The aim is to find the pressure at which the lattice parameter c of Si3C (P-4m2) reaches 5.00 Å, within 0.01 Å. This is determined by calculations with PBE in the unnamed plane-wave code. No settings other than 0, 3, 6 and 9 GPa are accessible to calculation.

A first calculation at 9 GPa gives a value of 4.94 Å. At this stage the result was too low. It is known that pressure usually shortens the lattice parameters. Accordingly, the search moved to 3 GPa, where the calculated value was 5.00 Å. As this is within the tolerance of the target value, no further runs were made. The search required two runs.